At what biaxial strain in the (10-10) plane is the volume per atom of W5Ge3 (P6_3/mcm) equal to 15.238 Å³, within 0.020 Å³? We settle this with PBEsol calculations in the unnamed plane-wave code. Keep in mind that the runs are limited to -1, -0.5, 0, +0.5 and +1 %.

Our first calculation is at 0 %, and it gives 15.101 Å³.

The current value is too low. From physics, stretching a crystal usually gives it more volume, so the search moves on to +1 %. The result is 15.251 Å³.

This is within the tolerance, and no further runs are needed.

An interpolation between the runs puts the exact 15.238 Å³ at about +0.913 %.